Search for a target band gap among crystals that contain indium

The aim is to find, among 14 crystals that contain indium, one with a band gap of 1.168 eV to within 0.100 eV. Candidates are calculated one after another using r2SCAN in the unnamed plane-wave code. The crystal structures were relaxed beforehand with PBE.

Each candidate's mean atomic mass, known beforehand, is given in the following table.

| candidate | mean atomic mass (u) |
|---|---|
| La2Ga5In5Ni (I-4m2) | 96.86 |
| GaInAs2 (R3m) | 83.60 |
| GaIn6Sb7 (R3m) | 115.07 |
| AlInO3 (R3c) | 37.96 |
| GdSc2InO6 (P-3m1) | 45.80 |
| Al3In2As5 (C2) | 68.52 |
| AlGa2In3N6 (Cm) | 49.58 |
| Ga4InAs5 (R3m) | 76.83 |
| Al3Ga2InN6 (P1) | 34.94 |
| Ga3InP4 (P3m1) | 55.99 |
| Mg2Al3InO8 (Cm) | 26.60 |
| YInN2 (I4/mmm) | 57.94 |
| GaInFeO4 (R3m) | 43.48 |
| AlGa3In4O12 (R3) | 44.37 |

For crystals that contain indium, earlier results indicate that the band gap is mostly smaller where the mean atomic mass is higher. This trend guides the choice.

1. For the first candidate, Mg2Al3InO8, the band gap comes out as 3.520 eV.
2. This is too high, so a crystal with a higher mean atomic mass comes next: Ga4InAs5, whose mean atomic mass is 76.83 u. It gives 0.162 eV.
3. Joining the last two results by a straight line gives a mean atomic mass of roughly 61.78 u for the target. With a mean atomic mass of 57.94 u, YInN2 is the closest of those left, and its result is 1.010 eV.
4. A linear estimate puts the target at a mean atomic mass of about 54.42 u. Of the remaining crystals, Ga3InP4 is nearest, at 55.99 u, and it yields 1.165 eV.

The target is met by Ga3InP4, which gives 1.165 eV. In total, four runs were needed.